This report tracks a search: we vary the pressure for BaS (rock salt) until its mean nearest-neighbour distance reaches 3.09 Å within 0.01 Å, calculating with revTPSS in VASP. We restrict the search to 0, 1.5, 3 and 6 GPa, since the setup allows runs at these settings only.

Our first run uses 0 GPa and returns 3.21 Å. The last run leaves the value too high. It is known that pressure usually brings the atoms closer together. Accordingly, the next run takes 3 GPa, giving 3.14 Å. A linear estimate from the last two runs puts the target near 5.1 GPa. We run the nearest available setting, 6 GPa, and get 3.09 Å. That meets the tolerance, and the search for 3.09 Å ends here.

We list the runs from this report in the table below, keeping the order in which they were made.

| pressure (GPa) | mean nearest-neighbour distance (Å) |
|---|---|
| 0 | 3.21 |
| 3 | 3.14 |
| 6 | 3.09 |